## Finding the biaxial strain in the (0001) plane that gives Cd3SeS2 (P3m1) the density we want

To find the biaxial strain in the (0001) plane at which the density of Cd3SeS2 (P3m1) comes to 4.966 g/cm³ (within 0.009 g/cm³), I did a series of PBE calculations with GPAW. Keep in mind that the calculations can only be done at -1.5, -0.75, 0, +0.75 and +1.5 %.

The first run, at 0 %, gave 4.909 g/cm³. With the current value too low, and given that stretching a crystal usually lowers its density, the sensible next step was −0.75 %. It produced 4.951 g/cm³. The step was in the right direction but too short, so the next run was at −1.5 %, giving 4.995 g/cm³. Neither of the adjacent settings −1.5 % and −0.75 % gets within the tolerance, although 4.966 g/cm³ lies between what they give. The best of them is −0.75 %, with 4.951 g/cm³. By linear interpolation the target would be reached at about −1.01 %, which is not one of the available settings.

For reference, here are all of these runs in a table, in the order they were done.

| strain (%) | density (g/cm³) |
|---|---|
| 0 | 4.909 |
| −0.75 | 4.951 |
| −1.5 | 4.995 |